Here the share of Hf replaced by W is varied until the mean nearest-neighbour distance of HfO2 (P2_1/c) lies within 0.0020 Å of 2.0697 Å. Every run uses PBE and the program VASP. It should be borne in mind that the computations are limited to 0, 25, 50, 75 and 100 %.

Starting at 50 %, the result is 2.0588 Å. Too low so far. To learn which way the value moves, we add a run at 100 %, which yields 2.0442 Å.

The last step went the wrong way, so the next run is on the other side, at 0 %. It gives 2.0798 Å. The straight line through the last pair of points crosses the target at about 28 %, so the next run is at 25 %, the nearest setting. It yields 2.0693 Å. This is within the tolerance, so the search stops here.